Calculations with HSE12s in the unnamed code are used to identify which of 8 point defects in crystals that contain germanium has a change in volume per atom of 1.59 %, to within 0.03 %. They are done one candidate at a time. For each candidate, the distance to the site's neighbours has already been calculated. These values are collected in the following table.

| candidate | crystal structure | defect | mean distance to neighbours (Å) |
|---|---|---|---|
| BaMgAgGe2 | I-4m2 | In-doped, cell of 45 atoms | 2.84 |
| SrNi2Ge | P6_3/mmc | Ag-doped, cell of 32 atoms | 2.61 |
| Mo3Ge | Pm-3n | In-doped, cell of 32 atoms | 2.80 |
| TaGe2 | P6_222 | Sb-doped, cell of 27 atoms | 2.85 |
| Hf5Ge3 | P6_3/mcm | Sb-doped, cell of 32 atoms | 2.98 |
| V3Ge | Pm-3n | Sn-doped, cell of 32 atoms | 2.73 |
| CdGeP2 | I-42d | Te-doped, cell of 40 atoms | 2.77 |
| Ti4Co7Ge6 | Im-3m | 16.7% Sb | 2.51 |

Earlier results for point defects in crystals that contain germanium show that those with a larger distance to the site's neighbours mostly have a smaller change in volume per atom. This guides the choice of the next candidate.

The search opens with In-doped BaMgAgGe2. Its change in volume per atom is 1.16 %.

This is too low, so a crystal with a smaller distance to the site's neighbours is chosen next: Te-doped CdGeP2, with a distance to the site's neighbours of 2.77 Å. It gives 1.14 %.

The result for Te-doped CdGeP2 moved away from the target, against the rule of thumb, so the distance to the site's neighbours is not all that counts. The search continues. Since the value lies below the target, Sn-doped V3Ge follows, with its smaller distance to the site's neighbours of 2.73 Å. It yields 1.58 %.

With this value the target of 1.59 % is met within the tolerance, and this crystal is taken as the one sought.